Which biaxial strain in the (0001) plane gives Ti2O (CdI2 type) a mean nearest-neighbour distance of 2.1690 Å, to within 0.0008 Å? Calculations with GFN1-xTB in tblite are used to find out. Consider only 0, +0.5, +1 and +1.5 %, since runs at any other setting are not possible here.

The first run, at 0 %, gives 2.1626 Å. With the value too low, the next setting is chosen on the side indicated by the fact that stretching a crystal usually moves its atoms apart. This is +1 %, and the result is 2.1704 Å. The results at 0 % and +1 % bracket the target. A run at +0.5 % follows and gives 2.1665 Å. The search ends without a setting that meets the target 2.1690 Å. The results for the neighbouring settings +0.5 % and +1 % bracket it, yet both lie outside the tolerance. Setting +1 % comes closest, with 2.1704 Å. By linear interpolation, the target would be reached at about +0.82 %.